At which biaxial strain in the (001) plane does the density of Nb3Al (Pm-3n) come to 7.221 g/cm³, within 0.010 g/cm³? Calculations with CHGNet 0.3.0 in the chgnet package answer this. No values are stored for settings other than -3, -2, -1 and 0 %.

At 0 %, the starting run gives 7.180 g/cm³. The value so far is too low. Since stretching a crystal usually lowers its density, the next run uses −2 %, which gives 7.313 g/cm³. Following a straight line through the last two points, the target should be reached near −0.6 %. At −1 %, the closest available setting, the result is 7.248 g/cm³. The search ends without a match. Results for the neighbouring settings −1 % and 0 % enclose the target of 7.221 g/cm³, yet both fall outside the tolerance. Of the two, −1 % comes closest, at 7.248 g/cm³. Linear interpolation places the target at about −0.6 %.